The question is which of 13 crystals of space group P-6m2 that contain selenium has a density of 7.6 g/cm³, within 0.1 g/cm³. Candidates were calculated one after another with r2SCAN+rVV10 using VASP 6.6.1. For all candidates, the mean atomic mass is known in advance, as listed below.

```
candidate  mean atomic mass (u)
VSnSe2S2                   65.3
VWSe2S2                    76.1
TaMoSe4                    98.8
WSeS                       98.3
GaTlTeSe                  120.2
WMoSe4                     99.3
Mo2Te2SeS                  93.0
Al2SeS                     41.2
InSe                       96.9
TaWSe4                    113.4
VMoSe2S2                   61.5
GaInSe2                    85.6
NbMoSe4                    84.1
```

In the search, use was made of the tendency, seen in earlier results for crystals of space group P-6m2 that contain selenium, of a higher mean atomic mass to go mostly with a higher density. The search was begun with WMoSe4, for which 8.0 g/cm³ was obtained. A crystal with a lower mean atomic mass was needed after this high value, and InSe, at 96.9 u, was calculated, giving 5.4 g/cm³. Too low a result led to the choice of a crystal with a higher mean atomic mass, namely TaMoSe4 (98.8 u), which yielded 7.6 g/cm³. The search was accordingly concluded, this crystal being the one that was looked for.